**Finding the biaxial strain in the (001) plane that gives Si11Sn (C222) the in-plane stress we want**

The question here is simple: which biaxial strain in the (001) plane gives Si11Sn (C222) an in-plane stress of -1.7 GPa, to within 0.4 GPa? We answer it step by step with GFN1-xTB calculations in tblite 0.8.0. We are limited to a fixed set of settings here, namely -1.5, -0.75, +0.75 and +1.5 %, so no other values can be chosen.

The first run, at -1.5 %, gives -3.9 GPa.

At the moment the value is too low. It helps to recall that more stretching needs more tensile stress. Following this, we choose -0.75 %, and the result is -1.9 GPa.

This is within the tolerance, so the search ends here.